We look among 10 crystals that contain phosphorus for one with a band gap of 0.329 eV, to within 0.080 eV. Each candidate is calculated separately with PBE in GPAW.

For each candidate the mean atomic mass is known in advance. The values are as follows.

```
candidate          mean atomic mass (u)
NaCaIn3P4 (P-43m)                  59.0
Al2InP3 (Cmc2_1)                   43.6
In6SbAs4P (R3)                     95.1
Cu3BiP2Cl2 (Fmm2)                  66.6
CrP (Pnma)                         41.5
Al2GaAsP2 (I-4m2)                  43.4
Al12SbAs8P3 (Cm)                   47.4
Na3PH6O7 (R3)                      12.8
Ag3Bi2PS6 (P-3m1)                  80.4
Ca3PCl3 (Pm-3m)                    36.8
```

Among crystals that contain phosphorus, a higher mean atomic mass has mostly gone with a smaller band gap in earlier results, and this guides which candidate to try next.

The first candidate is In6SbAs4P, and its band gap comes out at 0.000 eV. The result falls short, so we pick Ag3Bi2PS6, with a lower mean atomic mass of 80.4 u. Its result is 0.000 eV. Since the value is too low, the next choice is Cu3BiP2Cl2, whose mean atomic mass of 66.6 u is lower. It yields 0.299 eV. This crystal meets the target of 0.329 eV within the tolerance, so it is the one we were looking for, found after three runs.